At which biaxial strain in the (001) plane does the strain normal to the plane of Si3Ge2C3 (Cmm2) reach 0.5 %, within 0.1 %? PBE calculations in VASP answer this. Runs can be done only at -1.5, -0.75, +0.75 and +1.5 %.

At +0.75 %, the first result is -0.6 %. The current result is too low. Because a crystal that is stretched in a plane usually gets thinner across it, the step goes to -0.75 %. It gives 0.5 %. That meets the target 0.5 % within the tolerance. Search complete after two runs.